**Worked exercise: screening crystals that contain tin for a given mean nearest-neighbour distance**

We searched among 15 crystals that contain tin for one with a mean nearest-neighbour distance of 1.922 Å, within 0.040 Å, calculating the mean nearest-neighbour distance of one candidate at a time with PET-OMAD-S in UPET 0.3.1. Before any runs were made, the mean atomic mass of every candidate was available, and the table listed it.

<table>
<tr><th>candidate</th><th>mean atomic mass (u)</th></tr>
<tr><td>Sn2NCl (R-3m)</td><td>72</td></tr>
<tr><td>SiSnS4 (I-4)</td><td>46</td></tr>
<tr><td>V3Sn (P6_3/mmc)</td><td>68</td></tr>
<tr><td>Si4Sn (C2)</td><td>46</td></tr>
<tr><td>ZnCdSn2O6 (R3)</td><td>51</td></tr>
<tr><td>Hf3SnO8 (P-4m2)</td><td>65</td></tr>
<tr><td>SnGeSiC (P3m1)</td><td>58</td></tr>
<tr><td>SnPb2Se3 (Cmcm)</td><td>128</td></tr>
<tr><td>HfGe2Sn (R3m)</td><td>111</td></tr>
<tr><td>Li2Sn (P6_3/mmc)</td><td>44</td></tr>
<tr><td>Si4Ge5Sn (I-4)</td><td>59</td></tr>
<tr><td>BaGe2Sn (Cmcm)</td><td>100</td></tr>
<tr><td>Si6SnC3 (Cm)</td><td>32</td></tr>
<tr><td>SiGe4SnC6 (Cm)</td><td>42</td></tr>
<tr><td>ZrHfSn2S8 (C2/m)</td><td>64</td></tr>
</table>

For crystals that contain tin, earlier results indicated that a higher mean atomic mass mostly went with a larger mean nearest-neighbour distance. We used this to choose among the candidates. We began with SnGeSiC and obtained 2.094 Å. The last value exceeded the target, so SiSnS4, with its lower mean atomic mass of 46 u, was calculated next, giving 2.180 Å. The calculation for SiSnS4 moved the result away from the target. The rule of thumb had not held here, so mean atomic mass could not be the whole story, and we went on. Being too high, the result led to the choice of Si6SnC3, a crystal with a lower mean atomic mass of 32 u, which yielded 1.927 Å. The value was close enough to 1.922 Å, and the search stopped with this crystal.